We wanted to find the pressure at which Sn3SeS5 (P3m1) had a lattice parameter a of 3.683 Å, give or take 0.001 Å. For that we ran PBE+D3(BJ) in VASP. Only the settings 0, 0.5, 1 and 1.5 GPa are admissible for the calculations.

We started at 0.5 GPa and got 3.689 Å.

At this point the value was too high. We knew that pressure usually shortens the lattice parameters, so we moved to 1 GPa, which gave 3.683 Å. That landed within the tolerance, which ended the search.